We look for the strain along [010] under uniaxial stress that gives BeSiN2 (Pna2_1) a volume per atom of 8.243 Å³, within 0.009 Å³. Each run is a PBEsol calculation in VASP 6.6.1. Runs were possible at a fixed set of settings only. These were -2.4, -1.6, -0.8 and 0 %.

We start at 0 %. The result is 8.352 Å³. The current value is too high. Here the physics helps, since stretching a crystal usually gives it more volume. The next setting is therefore -0.8 %. It gives 8.309 Å³. Fitting a straight line to the last two runs gives about -2.03 %. So the next run is at -2.4 %. It gives 8.219 Å³. A straight line through the last two runs hits the target at about -1.97 %. The nearest available setting is -1.6 %. It gives 8.264 Å³. Between -2.4 % and -1.6 % there are no other settings to try. Their results fall on either side of 8.243 Å³, but neither is close enough. The nearer one is -1.6 %, which gives 8.264 Å³. A straight line between the two results crosses the target at about -1.97 %.